At which biaxial strain in the (0001) plane does the maximum atomic spin moment of FeIr3Sn4 (R3) come to 1.776 μB, within 0.006 μB? We answered this with PBEsol calculations in VASP. Only 0, +0.8, +1.6 and +2.4 % are available as settings for the runs.

A first calculation at 0 % yields 1.657 μB.

Since the first run used an extreme setting and came out too low, the search could only continue in one direction. +0.8 % was next and gave 1.688 μB.

A straight line through the last two runs reaches the target at about +3.07 %. The nearest available setting is +2.4 %, which gives 1.772 μB.

This lies within the tolerance, which ends the search after three runs.